Setting the biaxial strain in the (001) plane to obtain a target c-axis Drude plasma energy for Ti2Pd (I4/mmm)

In this exercise we ask at which biaxial strain in the (001) plane the c-axis Drude plasma energy of Ti2Pd (I4/mmm) reaches 4.24 eV, within 0.02 eV. We answer the question with PBEsol calculations in the unnamed plane-wave code. You are limited to the settings -1.5, -0.75, 0, +0.75 and +1.5 %, and no runs can be made at values in between.

A first run at 0 % gives a value of 4.01 eV.

The value lies below the target. Since one run does not show the direction, we try -1.5 % next, which gives 4.23 eV.

Since the value now falls within the tolerance, no further runs are needed, and the search finishes after two runs.